Which of 14 crystals that contain zirconium has an elastic constant C33 of 197 GPa, within 20 GPa? The elastic constant C33 is calculated with PET-MAD-S 1.6 in UPET, one candidate at a time. Earlier calculations give the formation energy for every candidate. The values are as follows.

| candidate | formation energy (eV/atom) |
|---|---|
| Zr3HfN4 (P4/mmm) | -1.9640 |
| ZrCuH6 (R-3m) | 0.0566 |
| BaZrTe3 (P6_3/mmc) | -1.4262 |
| Zr10AlGaSi6 (P-31m) | -0.7944 |
| CsZrCuN2 (P-4m2) | -0.7054 |
| ZrTi2Nb2N5 (R3m) | -1.6215 |
| ZrHfNb2N4 (P-6m2) | -1.6541 |
| Zr2Ge2PCl (P4mm) | -0.9914 |
| ZrMoCN (R3m) | -0.8529 |
| ZrMoN2 (P-3m1) | -0.9853 |
| Zr2TaNb2N5 (R3m) | -1.4574 |
| ZrHf2NbN4 (P-6m2) | -1.7952 |
| ZrV5CN5 (P3m1) | -1.1292 |
| ZrHfNbN3 (I4mm) | -1.6975 |

Previous results for crystals that contain zirconium relate the two properties. Those with a higher formation energy mostly have a lower elastic constant C33, and this directs the choice. The calculation for CsZrCuN2, the first candidate, yields 94 GPa. To raise the value, a candidate with a lower formation energy is taken: Zr2Ge2PCl, at -0.9914 eV/atom. The result is 205 GPa. The search is complete. This crystal is the one that was looked for.